Problem: which of 15 cadmium-doped crystals has a substitution energy of 3.93 eV, within 0.20 eV? I calculate the substitution energy with PBEsol in VASP, one candidate at a time.

Earlier calculations give the distance to the site's neighbours of each candidate, as listed below.

| candidate | crystal structure | defect | mean distance to neighbours (Å) |
|---|---|---|---|
| AlGaInN3 | Imm2 | Cd-doped, cell of 30 atoms | 2.20 |
| Ti6AuIr | Pm-3 | Cd-doped, cell of 32 atoms | 2.85 |
| CuAg | R-3m | Cd-doped, cell of 32 atoms | 2.81 |
| Al4CuPt | P4/mmm | Cd-doped, cell of 24 atoms | 2.70 |
| Zn4HgTe5 | I-4 | Cd-doped, cell of 40 atoms | 2.80 |
| Zr3Ag | P4/mmm | Cd-doped, −1% biaxial strain in the (001) plane, cell of 32 atoms | 3.08 |
| Ga2InP3 | P3m1 | Cd-doped, cell of 24 atoms | 2.51 |
| LiIO3 | P6_3 | Cd-doped, cell of 30 atoms | 2.28 |
| GaIn2Sb3 | P3m1 | Cd-doped, cell of 24 atoms | 2.75 |
| GeSb2Te4 | R-3m | Cd-doped, cell of 28 atoms | 2.99 |
| AlGaCu2O4 | P-3m1 | Cd-doped, cell of 32 atoms | 2.17 |
| GaInN2 | I-42d | Cd-doped, cell of 32 atoms | 2.19 |
| Al2Ru | Fddd | Cd-doped, cell of 24 atoms | 2.71 |
| Ag2O | CdI2 type | Cd-doped, cell of 27 atoms | 2.24 |
| Al3Cu2 | I4/mmm | Cd-doped, cell of 25 atoms | 2.83 |

I choose using a trend from earlier results for cadmium-doped crystals: where the distance to the site's neighbours is larger, the substitution energy is mostly lower.

The first candidate is Cd-doped AlGaInN3. Its substitution energy is 2.12 eV. To bring the value up I need a smaller distance to the site's neighbours, so I calculate Cd-doped AlGaCu2O4 (2.17 Å) and find 3.96 eV. With this I have found the crystal for the target of 3.93 eV after two runs.